This search finds the pressure for which the minimum direct gap of LaAlO3 (R-3c) equals 4.42 eV within 0.01 eV. Calculations: r2SCAN, VASP 6.6.1. We can only run the calculations at 0, 3, 6, 9 and 12 GPa.

At 0 GPa, the first run gives 4.46 eV. After a first run at the end of the range that came out too high, only one direction is left. 6 GPa gives 4.40 eV. The linear estimate is about 4.0 GPa. We use 3 GPa, the nearest setting, and obtain 4.43 eV. This lies within the tolerance of the target. The search took three runs.